The task is to find, among 11 crystals of space group Cm, a crystal whose maximum zone-centre phonon frequency without LO shift is 612.8 cm⁻¹. A deviation of 20.0 cm⁻¹ is allowed. The calculations use PBEsol in the unnamed code, one crystal after another.

The table lists the bulk modulus for each candidate. These values come from earlier calculations.

| candidate | bulk modulus (GPa) |
|---|---|
| Sc3AlGaN5 | 214 |
| Al4SbAs2P | 69 |
| Nb2As3P | 143 |
| ZnCdHg4S6 | 63 |
| AlGaInSb3 | 49 |
| GaIn3Sb4 | 44 |
| AlInBSb3 | 60 |
| ZnCdHg4Te6 | 43 |
| Sc2GaIn2N5 | 196 |
| ZnCdHg4Se6 | 53 |
| Ga4SbAs2P | 65 |

Among crystals of space group Cm, a higher bulk modulus mostly goes with a higher maximum zone-centre phonon frequency without LO shift. This is known from earlier results, and it guides our choice. We start with Ga4SbAs2P. The result is 345.5 cm⁻¹. We are too low. A crystal with a higher bulk modulus should help. Nb2As3P has 143 GPa and gives 348.2 cm⁻¹. Too low. We move to a higher bulk modulus and choose Sc3AlGaN5 (214 GPa). This gives 693.0 cm⁻¹. Draw a straight line through the last two points. It meets the target near a bulk modulus of 197 GPa. The closest remaining candidate is Sc2GaIn2N5 (196 GPa). The result is 591.1 cm⁻¹. Summary of the search. Lower bound on the bulk modulus: 196 GPa. Upper bound: 214 GPa. Both bounds follow from the results so far and the search rule. Untried candidates in this range: none. Closest result: Sc2GaIn2N5, with 591.1 cm⁻¹.